# How the biaxial strain in the (0001) plane controls the in-plane stress of Te (P3_121)

The task is to find the biaxial strain in the (0001) plane at which Te (P3_121) has an in-plane stress of 0.35 GPa, to within 0.05 GPa, using calculations with PET-OMat-S+D3(BJ) in UPET 0.3.1. Only -3, -1.5, +1.5 and +3 % are available as settings for the runs, and any answer must be chosen from among them.

The first calculation, at -1.5 %, yields -0.12 GPa.

Our current result is too low, and we know that more stretching needs more tensile stress. This tells us which side of the range to search, and the next run, with +1.5 %, gives 0.35 GPa. The result is within the accepted tolerance, so we can stop.